At which biaxial strain in the (0001) plane does the mean nearest-neighbour distance of AlGa2As2P (P3m1) come to 2.431 Å, within 0.001 Å? Calculations with GFN1-xTB in tblite 0.8.0 answer this. Runs are available only at the following settings: -1, -0.5, 0, +0.5 and +1 %.

Starting at 0 %, the calculation gives 2.427 Å. The value so far is too low. Since stretching a crystal usually moves its atoms apart, the next setting to try is +1 %, and it gives 2.436 Å. A linear estimate from the last two runs points to about +0.44 %. The run is made at +0.5 %, the nearest available setting, and yields 2.431 Å. The result lies within the tolerance, and the search is finished.